**Matching a target minimum direct gap in SiGe (zinc blende) through the thickness of a hydrogen-capped film with (110) faces**

The question is at which thickness of a hydrogen-capped film with (110) faces the minimum direct gap of SiGe (zinc blende) reaches 1.45 eV, within 0.04 eV. I answered it with calculations using PBEsol in the unnamed plane-wave code. The available runs are at 5.9, 9.8, 13.7 and 17.6 Å, and computing at any other setting was not possible.

A first run at 9.8 Å yields 0.98 eV. The result falls short, but one point can't tell which way to move. At 5.9 Å, the second run gives 1.44 eV. With that, the target is met within tolerance and no further runs are needed.